Which of these 14 crystals of space group P4/mmm that contain silver has an elastic constant C11 of 157.20 GPa, give or take 9.00 GPa? We work through them one by one with PET-OMAD-S runs in UPET. From earlier calculations we already know the formation energy for every candidate. Here they are:

```
candidate   formation energy (eV/atom)
Cu2AgPd                        -0.0314
AgMo3                           0.3989
LiAgCl2                        -1.1195
ZnAgPt6                        -0.1498
CdCu2Ag                         0.0599
Rb2AgBiBr6                     -1.1457
AgPt                            0.0678
Ag6AsP                          0.1240
InAg6Au                        -0.0436
Cs2AgSbI6                      -0.9209
LiAgSe                         -0.3861
Al5Ag3                         -0.0163
MgZnAg6                        -0.1050
Al6CuAg                        -0.0003
```

Earlier results for crystals of space group P4/mmm that contain silver show that those with a higher formation energy mostly have a higher elastic constant C11, which helps pick the next candidate.

The first run is Al5Ag3, giving 145.20 GPa.

Too low, so we chose AgPt, with a higher formation energy of 0.0678 eV/atom. It gives 323.81 GPa.

The last result is above the target, so the search moves to a lower formation energy. Al6CuAg, with -0.0003 eV/atom, gives 123.61 GPa.

Below target. Next is CdCu2Ag, with a higher formation energy (0.0599 eV/atom). Result: 155.97 GPa.

That settles it: this is the crystal we were looking for.